Tuning the volume per atom of YAlO3 (R-3c) through the biaxial strain in the (0001) plane

Here the task is to find which biaxial strain in the (0001) plane gives YAlO3 (R-3c) a volume per atom of 10.71 Å³, within 0.05 Å³, and PET-OMat-S calculations in UPET 0.3.1 do the work. Keep in mind, though, that runs are possible at -1.5, 0, +1.5 and +3 % and nowhere in between.

Our opening run at 0 % yields 10.36 Å³. What we have so far is too low. Physics helps here: stretching a crystal usually gives it more volume. Following that, the next setting is +1.5 %, and it gives 10.60 Å³.

Since the last step went the right way without reaching the target, +3 % is next, and it gives 10.84 Å³. What we end up with is a target, 10.71 Å³, caught between +1.5 % and +3 %, two adjacent settings whose results both miss it by more than the tolerance. Of the two, +1.5 % comes closer, giving 10.60 Å³, and a linear estimate between them places the target at about +2.2 %.

Putting it all in one place, the table shows the runs from above in the same order as they were carried out.

| strain (%) | volume per atom (Å³) |
|---|---|
| 0 | 10.36 |
| 1.5 | 10.60 |
| 3 | 10.84 |